The candidates are 11 crystals of three elements, and the target is a band gap of 3.56 eV, within 0.20 eV. Calculations with r2SCAN in the unnamed code treat them one at a time.

The table gives the known mean atomic mass of every candidate.

| candidate | mean atomic mass (u) |
|---|---|
| CdIn2O4 (Fd-3m) | 58.01 |
| EuCd2As2 (P-3m1) | 105.32 |
| NH4Br (P-43m) | 16.32 |
| BaZn2As2 (I4/mmm) | 83.59 |
| InGa3N4 (P3m1) | 47.50 |
| Ca3WO6 (P2_1/c) | 40.01 |
| HfSi7O16 (P1) | 26.29 |
| LuRu2Si2 (I4/mmm) | 86.66 |
| B4As3N (I-42m) | 35.25 |
| CuInS2 (chalcopyrite) | 60.62 |
| KAgF2 (R-3m) | 46.24 |

Earlier results for crystals of three elements show that those with a higher mean atomic mass mostly have a smaller band gap, and this guides the choice of candidates.

Calculation starts with LuRu2Si2, whose band gap comes out at 0.00 eV. This is too low, so a crystal with a lower mean atomic mass is next: Ca3WO6, with 40.01 u. It gives 3.63 eV. This is the crystal that matches 3.56 eV, found after two runs.